Control of the shear strain between [1-100] and [11-20] to set the band gap of GaInP2 (P3m1)

The target is a band gap of 1.94 eV ± 0.01 eV for GaInP2 (P3m1). The shear strain between [1-100] and [11-20] is varied and each setting is evaluated with PBE0@PBE in GPAW 26.7.0. Input structures were relaxed with PBEsol in a separate step. Calculations are available only at the following settings: 0, +1.8, +3.6 and +5.4 %.

The first run, at 0 %, gives 2.13 eV. An extreme setting was tried first. Its result was too high, which leaves only the settings on one side of it. Of these, +3.6 % is run next and gives 2.01 eV. The linear estimate is +5.7 %. The nearest setting, +5.4 %, is calculated next and gives 1.93 eV. This lies within the tolerance, and the search ends.

All runs described above are listed below in the order performed.

```
strain (%)  band gap (eV)
0                    2.13
3.6                  2.01
5.4                  1.93
```